For BP (zinc blende), the pressure is varied until the minimum direct gap reaches 3.590 eV within 0.009 eV, with each run calculated by PBE+D3 in SIESTA. At settings other than 0, 5, 10 and 20 GPa, no runs could be done.

A first run at 0 GPa results in 3.410 eV.

With the first run at the limit of the range and its value too low, only the settings on the far side were left to try. 10 GPa came next and gave 3.505 eV.

A linear estimate based on the last two runs points to about 18.9 GPa. We therefore run at 20 GPa, the closest available setting, and obtain 3.595 eV.

This meets the target within the tolerance, which ended the search.